### Mean nearest-neighbour distance of WSe2 (P6_3/mmc) as a function of biaxial strain in the (0001) plane

For WSe2 (P6_3/mmc), we look for the biaxial strain in the (0001) plane that brings the mean nearest-neighbour distance to 2.528 Å, to within 0.001 Å, using LDA calculations in VASP. Runs can be done only at -2.4, -1.2, 0, +1.2 and +2.4 %, and at no other settings.

First up is 0 %, giving 2.514 Å. +1.2 % comes next, because the value is too low and stretching a crystal usually moves its atoms apart. This run gives 2.521 Å. A straight line through the last two runs reaches the target at about +2.4 %. The nearest available setting is +2.4 %, which gives 2.529 Å. At +2.4 % the result is 2.529 Å, which meets the target of 2.528 Å. That took three runs.